The task is to find the share of Hf replaced by Y that brings the lattice parameter b of HfO2 (Pca2_1) to 5.09 Å, within 0.01 Å. Each run is a calculation with r2SCAN+D3(BJ) in the unnamed code. The allowed settings are 0, 6.25, 12.5 and 25 %, and no others.

Start with a run at 0 %. This gives 5.02 Å. A first result below the target at the outermost setting leaves only one direction open. The search therefore turns to 12.5 % and finds 5.09 Å. This lies within the tolerance, so we are done.